### Searching among crystals of space group I-42d for a target minimum direct gap

Which of the 13 crystals of space group I-42d reaches a minimum direct gap of 0.529 eV, within 0.100 eV? The candidates are calculated in turn with PBEsol+D3(BJ), using GPAW. The crystal structures had been relaxed with PBEsol before these calculations. Each candidate's mean atomic mass is available beforehand and is shown in the table.

| candidate | mean atomic mass (u) |
|---|---|
| GaCuTe2 | 97.1 |
| SiS2 | 30.7 |
| GaCuS2 | 49.3 |
| AlAgS2 | 49.7 |
| CaGeN2 | 35.2 |
| GaCuSe2 | 72.8 |
| GeS2 | 45.6 |
| MgSiAs2 | 50.6 |
| LiInSe2 | 69.9 |
| ZnSiAs2 | 60.8 |
| ZnSiP2 | 38.9 |
| SnS2 | 60.9 |
| CdSiAs2 | 72.6 |

Earlier results for crystals of space group I-42d show that those with a higher mean atomic mass mostly have a smaller minimum direct gap. This guides the choice of the next candidate.

The first candidate is MgSiAs2, and its minimum direct gap comes out as 1.111 eV. Too high. We move to a higher mean atomic mass and take SnS2, whose mean atomic mass is 60.9 u. The result is 1.724 eV. Against expectation, the result for SnS2 is further from the target than before. Other factors besides the mean atomic mass must play a role. We continue. Since the value lies above the target, GaCuSe2 follows, with its higher mean atomic mass of 72.8 u. It yields 0.146 eV. A linear estimate from the last two results suggests a mean atomic mass of about 69.9 u. The closest remaining candidate is LiInSe2, at 69.9 u, which yields 1.629 eV. The result exceeds the target. The next candidate therefore has a higher mean atomic mass: CdSiAs2 (72.6 u), which gives 0.584 eV. With this value the target of 0.529 eV is met within the tolerance, and this crystal is taken as the one sought.